Screening films that contain yttrium for a target ionisation energy

Which of these 13 films that contain yttrium has an ionisation energy of 4.88 eV, within 0.09 eV? The ionisation energy is calculated with PBEsol in VASP, one candidate at a time. The band gap of every candidate is already known from earlier calculations:

```
candidate        crystal structure                   film  band gap (eV)
Y2HfGeO7(010)                   Cm                 13.9 Å          3.674
Y4InN5(010)                   Immm                  4.8 Å          1.110
YScIn2N4(010)                    –  9 Å, Y at the surface          1.393
Y2Si3N4O3(100)             P-42_1m                  7.6 Å          1.379
YSc4N5(100)                   I4/m                  7.2 Å          0.584
YAgTe2(100)                P-42_1m                 10.4 Å          0.535
LaYO3(11-20)                  P3m1                  7.6 Å          2.937
Y2AlGaN4(010)                   Cm                  8.7 Å          1.435
LaYS3(11-20)                  P3m1                  9.0 Å          2.160
Y2Sc2InN5(110)                I4mm                  4.7 Å          0.626
YAuO2(10-10)              P6_3/mmc                  9.2 Å          2.593
YWN3(001)                     C2/c                 11.6 Å          1.642
Y2ScInN4(11-20)               R-3m                  8.4 Å          0.578
```

Since earlier results for films that contain yttrium show a larger band gap mostly going with a higher ionisation energy, the search follows that pattern when choosing candidates.

Starting with Y4InN5(010), we get 3.42 eV. Since that is too low, we pick YAuO2(10-10), whose band gap is larger at 2.593 eV. Its result is 5.39 eV. A linear estimate from the last two results points to a band gap of about 2.209 eV. The closest remaining candidate is LaYS3(11-20), at 2.160 eV, and it gives 4.88 eV. LaYS3(11-20) meets the target with 4.88 eV, after three runs.